## Searching crystals that contain sodium for a given shear modulus

Among 10 crystals that contain sodium, we seek a shear modulus of 21.1 GPa, within 1.0 GPa. Each trial is one PBEsol calculation in Quantum ESPRESSO.

Start from volume per atom, known for each candidate from earlier calculations.

\begin{tabular}{lrr}
\hline
candidate & structure & volume per atom (Å³) \\
\hline
NaYSe2 & R-3m & 24.928 \\
NaInSe2 & R-3m & 23.713 \\
Na3LiBr4 & P-43m & 32.024 \\
NaTaO2 & P6\_3/mmc & 10.827 \\
Na6AgAuO2 & Fm-3m & 19.161 \\
Na2HF & P4/mmm & 12.885 \\
NaTi2BiO6 & P4mm & 12.158 \\
NaMgAs & P4/nmm & 22.812 \\
NaSbF6 & Fm-3m & 18.703 \\
NaAuTe & P6\_3/mmc & 26.136 \\
\hline
\end{tabular}

Earlier results for crystals that contain sodium show that a larger volume per atom mostly goes with a lower shear modulus. This guides the choice.

Candidate 1 is NaTi2BiO6, which gives 35.3 GPa. Since the value is too high, Na2HF follows, its volume per atom being larger at 12.885 Å³. It yields 25.5 GPa. To bring the value down, we choose a larger volume per atom. Na6AgAuO2 has 19.161 Å³ and gives 20.6 GPa. This crystal meets the tolerance and ends the search.